## Selection of films with (010) faces that contain copper by surface energy

Which of 16 films with (010) faces that contain copper has a surface energy of 1.273 J/m², to within 0.050 J/m²? To answer this, the surface energy is calculated for individual candidates in turn, using EAM in LAMMPS 22 Jul 2025.

The candidates and their mean nearest-neighbour distance, as obtained in earlier calculations, are listed in the table below.

\begin{tabular}{lrrr}
\hline
candidate & crystal structure & film & mean nearest-neighbour distance (Å) \\
\hline
CoCuAg(010) & P2\_1/m & 6.7 Å & 2.513 \\
TiCu2Mo(010) & Pmn2\_1 & 9.6 Å & 2.578 \\
Al2CuAg2(010) & Immm & 3.9 Å & 2.723 \\
TiAl4Cu(010) & Amm2 & 5.9 Å & 2.745 \\
NiCu2Pt(010) & C2/m & 7.9 Å & 2.497 \\
AlCu3(010) & P2\_1/m & 8.1 Å & 2.521 \\
NiCu4Ag(010) & Cm & 3.7 Å & 2.510 \\
Cu3AgPt2(010) & Amm2 & 5.5 Å & 2.539 \\
NiCu5(010) & C2/m & 3.6 Å & 2.507 \\
CoNiCu(010) & Imm2 & 3.6 Å & 2.489 \\
NiCu3(010) & C2/m & 6.3 Å & 2.492 \\
CuAu(010) & C2/m & 13.7 Å & 2.652 \\
Al2Cu(010) & Cmmm & 17.4 Å & 2.618 \\
Al3Cu(010) & R-3m & 4.2 Å & 2.581 \\
Al4Cu(010) & Immm & 7.7 Å & 2.605 \\
CoCu5Pt(010) & Cm & 6.5 Å & 2.498 \\
\hline
\end{tabular}

Earlier results for films with (010) faces that contain copper show that those with a larger mean nearest-neighbour distance mostly have a lower surface energy. This guides the choice of the next candidate.

The initial candidate is NiCu2Pt(010), which gives 2.362 J/m². The result lies above the target, so Al2CuAg2(010) is taken next because of its larger mean nearest-neighbour distance of 2.723 Å. It gives 1.167 J/m². With the result too low, a candidate with a smaller mean nearest-neighbour distance is selected, namely Al2Cu(010) at 2.618 Å. It yields 1.298 J/m². This is the crystal that was sought, and the search ends.